Finding a crystal with a given band gap among crystals of four elements

We had 9 crystals of four elements and wanted one with a band gap of 2.15 eV, give or take 0.09 eV. Each candidate took its own HSE06 calculation in VASP 6.6.1, one after the other. All the crystal structures had been relaxed beforehand with r2SCAN, and those were the structures the calculations used.

This was the mean atomic mass we already knew for each candidate:

| candidate | structure | mean atomic mass (u) |
|---|---|---|
| GaCd2AgO4 | I-4 | 58 |
| Sn6Te2SeS3 | C2/m | 95 |
| LaGeNO2 | I2_12_12_1 | 52 |
| Zn2CdHg2Te5 | Imm2 | 128 |
| Mg4TiSnO8 | F-43m | 28 |
| HfTiN2O | I4mm | 54 |
| Al2Ga2SbAs3 | Pm | 67 |
| GaInSbAs | Pmm2 | 95 |
| GaInAsN | Cm | 68 |

The choice was guided by earlier results for crystals of four elements, where those with a higher mean atomic mass mostly had a smaller band gap.

The search began with GaInSbAs, at 0.17 eV. Since the result was below the target, we moved to a lower mean atomic mass and took HfTiN2O (54 u), which gave 2.14 eV. So this was the crystal we had been looking for.